The task is to pick out, from 14 crystals of four elements, a crystal whose effective electron mass is 1.341 mₑ within 0.050 mₑ. Each candidate is calculated in turn with PBEsol, using Quantum ESPRESSO.

Here is the band gap of each candidate, as known from earlier calculations:

\begin{tabular}{lrr}
\hline
candidate & structure & band gap (eV) \\
\hline
WMoPb2O8 & I-4 & 2.727 \\
CaTiO2F2 & R3m & 2.818 \\
Ga2InB2P5 & I-4m2 & 0.363 \\
ScGaInN3 & P3m1 & 1.564 \\
YSc3B2N6 & Cm & 2.064 \\
YGaIn2N4 & Pm & 0.647 \\
InBSbP & R3m & 0.391 \\
Si4GePbN8 & F-43m & 1.891 \\
Ca2ZrTiO6 & Fm-3m & 2.476 \\
Al2BBiO6 & C2 & 3.474 \\
La2AlGaO6 & R-3 & 4.307 \\
Ga4InSb2P3 & Cm & 0.310 \\
Al3Ga2In2As7 & I-4m2 & 0.667 \\
Mg3ZnCd2Te6 & Cm & 1.300 \\
\hline
\end{tabular}

The choice was guided by earlier results for crystals of four elements, where those with a larger band gap mostly had a larger effective electron mass.

First came YSc3B2N6. Its effective electron mass came out at 1.276 mₑ.

That is too low, so the next candidate has a larger band gap: Ca2ZrTiO6, with 2.476 eV. It gave 0.566 mₑ.

The result for Ca2ZrTiO6 did not follow the rule of thumb and moved away from the target. The band gap is clearly not the only thing that matters, so I kept going. Since the result is below the target, I moved to a larger band gap and took Al2BBiO6 (3.474 eV), which gave 0.852 mₑ.

The result lies below the target. The next candidate was La2AlGaO6, with a larger band gap of 4.307 eV, and it gave 1.333 mₑ.

That matches the target of 1.341 mₑ within the tolerance, so this is the crystal I was looking for. It took four runs to find it.